## Finding the thickness of a film with (11-20) faces at which Mg2CdHgTe4 (P3m1) reaches a set band gap

For Mg2CdHgTe4 (P3m1), find the thickness of a film with (11-20) faces at which the band gap comes to 1.804 eV within 0.040 eV. Each run is a calculation with SOGGA in VASP 6.6.1. The crystal structures were relaxed beforehand with another method, HSE06. Results can be obtained for 4.6, 6.9, 9.2 and 11.4 Å, and for no other settings.

The first run, at 4.6 Å, gives 2.264 eV. At the outermost setting the value was already too high. The remaining settings therefore all lie on one side, and 9.2 Å comes next, giving 1.612 eV. The target lies between the results at 4.6 Å and 9.2 Å, so 6.9 Å, between the two, comes next and gives 1.813 eV. Here the result meets the target of 1.804 eV within the tolerance, and the search is finished.